**Searching among crystals of space group Cm that contain oxygen for a given effective electron mass**

The question is which of 10 crystals of space group Cm that contain oxygen has an effective electron mass of 0.440 mₑ to within 0.020 mₑ. The effective electron mass is obtained candidate by candidate from r2SCAN calculations in the unnamed code. The following table gives the band gap of every candidate, as found in earlier calculations.

| candidate | band gap (eV) |
|---|---|
| Lu3YO6 | 4.7 |
| Al2Cd3SnO8 | 1.4 |
| Gd3GaO6 | 3.0 |
| Mg3Al2SnO8 | 3.7 |
| La2SiGeO7 | 4.9 |
| MgZn6CdO8 | 1.3 |
| TaVMoO8 | 1.4 |
| MgZn4S2O3 | 1.4 |
| ZnCd3Hg2O6 | 0.5 |
| LuY3O6 | 4.7 |

To decide which candidate to try, we rely on earlier results for crystals of space group Cm that contain oxygen, in which those with a larger band gap mostly also have a larger effective electron mass.

Beginning with MgZn6CdO8, we find an effective electron mass of 0.203 mₑ.

The value is too low. A larger band gap should help, so we take Gd3GaO6, whose band gap is 3.0 eV, and obtain 0.433 mₑ.

We have therefore found the crystal in question and can stop here.